The task is to find, among 10 crystals of space group P6_3/mmc that contain arsenic, a crystal with a density of 6.190 g/cm³ within 0.100 g/cm³. We use PBE in VASP 6.6.1 and treat the candidates one by one. For every candidate the mean atomic mass is already known. The table gives it.

```
candidate  mean atomic mass (u)
MgVAs2                    56.27
Na3As                     35.97
Rb3As                     82.83
TiAs                      61.39
NaAgAs                    68.59
Li3As                     23.94
BaAgAs                   106.71
BaIn2As2                 103.36
NaCuAs                    53.82
K3As                      48.05
```

For crystals of space group P6_3/mmc that contain arsenic, previous results indicate that mean atomic mass and density mostly rise together, so that a higher mean atomic mass points to a higher density. This serves as a guide in the search.

A first calculation, for MgVAs2, returns 5.123 g/cm³.

This result is too low, so we turn to a crystal with a higher mean atomic mass: NaAgAs, whose mean atomic mass is 68.59 u. It gives 5.666 g/cm³.

The last two results, joined by a straight line, point to a mean atomic mass of about 80.48 u. Of the candidates left, Rb3As (82.83 u) comes closest, and its calculation returns 3.059 g/cm³.

The result for Rb3As moves away from the target, against the rule of thumb, so the mean atomic mass is not all that counts. We continue the search. We are below the target and move to BaAgAs, whose mean atomic mass of 106.71 u is higher. This gives 6.254 g/cm³.

The crystal therefore satisfies the condition, and the search stops here.